### Screening films with (110) faces for a target electron affinity

This search covers 10 films with (110) faces and targets an electron affinity of 1.4 eV within 0.1 eV. The electron affinity is calculated for each candidate in turn, with HSE06@PBE in GPAW. The crystal structures were relaxed beforehand with PBEsol.

From earlier calculations, the candidates have the following values of band gap.

```
candidate         crystal structure                    film  band gap (eV)
InP(110)                          –  10 Å, P at the surface           1.68
SiGe(110)               zinc blende        17.7 Å, H-capped           1.41
Cs2RbI3(110)                 I4/mmm                  11.3 Å           4.84
Si(110)                        C2/m         6.5 Å, H-capped           2.80
GaP(110)                zinc blende                   5.8 Å           0.99
Na3Li3I2Cl4(110)               P2/m                   3.5 Å           4.63
CsCl(110)                 CsCl type                  14.4 Å           5.67
TlBr(110)                 rock salt                   9.3 Å           3.43
Mg2P2O7(110)                   C2/m                  15.0 Å           6.83
Li2S(110)              antifluorite                  16.0 Å           4.44
```

For films with (110) faces, earlier results suggest that the electron affinity is mostly smaller where the band gap is larger, and the search follows this trend.

We start with CsCl(110), which gives 0.8 eV.

The result is below the target. Next is Na3Li3I2Cl4(110), with a smaller band gap of 4.63 eV, giving 2.3 eV.

By a linear estimate the target lies at a band gap of about 5.25 eV. Cs2RbI3(110) (4.84 eV) is the nearest candidate left and gives 1.3 eV.

This is the crystal we were after, which completes the search.